We look for a crystal with a density of 5.160 g/cm³, within 0.200 g/cm³. There are 9 crystals of space group P-62m to choose from. Each candidate is calculated on its own, with AM05 in VASP 6.6.1. Below is the mean atomic mass of each candidate. These values are already known.

```
candidate    mean atomic mass (u)
Al2Ni                          38
Sc3Al3Ga2Pt                    61
TaN                            97
TaMoSi                        102
Al2Ir                          82
TaP                           106
NbMoSi                         72
TaAs                          128
Ti3Pd3Si2Ge                    66
```

Among crystals of space group P-62m, the density is mostly higher where the mean atomic mass is higher. This is known from earlier results. We choose candidates with it in mind.

The search begins with Al2Ir, which gives 9.499 g/cm³. The result is too high, so we go to a lower mean atomic mass. The next candidate is Al2Ni (mean atomic mass 38 u). We get 4.748 g/cm³. The result is too low, so we go to a higher mean atomic mass. The next candidate is Sc3Al3Ga2Pt (mean atomic mass 61 u). We get 5.855 g/cm³. We made three runs toward the target of 5.160 g/cm³. None of them found the wanted crystal. By the search rule and these results, its mean atomic mass should be between 38 u and 61 u. There is no untried candidate in this range. The closest was Al2Ni, with 4.748 g/cm³.